At which biaxial strain in the (001) plane does the density of Ba2LaCu3O7 (Pmmm) reach 6.402 g/cm³, to within 0.010 g/cm³? Calculations with CHGNet 0.3.0 in the chgnet package can answer that. The search is confined to -1.6, -0.8, 0, +0.8 and +1.6 %, as these are the only settings at which runs can be made.

A first calculation is made at 0 %. It returns 6.429 g/cm³. The result so far is too high, and physics points the way: stretching a crystal usually lowers its density. Moving accordingly to +0.8 % gives 6.378 g/cm³. Here the search comes up empty. Results for the neighbouring settings 0 % and +0.8 % enclose the target of 6.402 g/cm³, but both miss the tolerance. Closest is +0.8 %, at 6.378 g/cm³, and a straight line between the two results meets the target near +0.42 %.